This search targets a phonon-limited electron mobility at 300 K in the strained plane of 231.63 cm²/(V s) (within 6.00 cm²/(V s)) for Al4C3 (R-3m) by varying the biaxial strain in the (0001) plane. All runs use PBEsol in Quantum ESPRESSO 7.5. Mobilities combine HSE06 bands (VASP) with GGA electron–phonon couplings (Quantum ESPRESSO). For this question I was limited to -0.5, 0, +0.5 and +1 %.

At 0 %, the first calculation yields 311.39 cm²/(V s). The value so far exceeds the target. To find the right direction, I make a second run at −0.5 % and find 345.31 cm²/(V s). A linear estimate from the last two points gives about +1.18 %. I therefore run at +1 %, the nearest available setting, and get 228.03 cm²/(V s). This is close enough to 231.63 cm²/(V s) to meet the tolerance, and I stopped there.